At which biaxial strain in the (001) plane does the band gap of InI3 (P2_1/c) come to 2.528 eV, within 0.004 eV? This is answered by r2SCAN+D3(BJ) calculations carried out in GPAW 26.7.0. Runs are restricted to -3, -1.5, 0, +1.5 and +3 %, and no other settings can be used.

The first run, at 0 %, gives 2.552 eV. The value is too high. To find which way to go, a run at -3 % is made, giving 2.490 eV.

Linear estimation from the last two runs gives about -1.2 %. The run is made at -1.5 %, the closest available, with the result 2.530 eV. Since the target is reached within the tolerance, the search is complete.